Aim of this experiment: find the biaxial strain in the (010) plane that brings the strain normal to the plane of TiO2 (Pbcn) to 2.53 % (tolerance 0.20 %). Method: PBEsol, as implemented in VASP. No settings other than -2.4, -1.2, +1.2 and +2.4 % can be used for a run.

The starting point is +2.4 %, with a result of -2.30 %.

Known from physics: a crystal that is stretched in a plane usually gets thinner across it. With the current value too low, the search moves to +1.2 % and obtains -1.19 %.

A straight line through the two latest points gives about -2.8 %. We run the nearest available setting, -2.4 %, and get 2.61 %.

The result is within the tolerance, which completes the search. In total we made three runs.